This section searches 12 crystals that contain carbon for a degree of spin polarisation near the Fermi level of 29.12 %, with a tolerance of 3.00 %. The degree of spin polarisation near the Fermi level is calculated for each candidate in turn, with PBEsol in the unnamed code.

Earlier calculations give the volume per atom of each candidate, as listed below.

\begin{tabular}{lr}
\hline
candidate & volume per atom (Å³) \\
\hline
ErZrC2 (R-3m) & 13.58 \\
TaCrC2 (R-3m) & 9.75 \\
ErVC2 (R-3m) & 11.11 \\
Mn4Co4CO (P4/mmm) & 10.48 \\
Co4Ni4CN (P4/mmm) & 10.02 \\
ErTaC2 (R-3m) & 12.37 \\
ErNbC2 (R-3m) & 12.41 \\
Fe4Co4CN (P4/mmm) & 9.95 \\
Mn4Co4CN (P4/mmm) & 10.22 \\
Mn4Co4CS (P4/mmm) & 11.77 \\
EuZrC4 (C2/m) & 12.77 \\
Mg2MnNi4RhC2 (I4/mmm) & 11.19 \\
\hline
\end{tabular}

The choice is guided by a trend seen in earlier results for crystals that contain carbon: those with a larger volume per atom mostly show a higher degree of spin polarisation near the Fermi level.

First, Mn4Co4CS is calculated. Its degree of spin polarisation near the Fermi level is 76.24 %. Since the value is too high, the search turns to a smaller volume per atom, choosing Fe4Co4CN (9.95 Å³). It gives 27.30 %. That matches the target of 29.12 %, and the search stops with this crystal.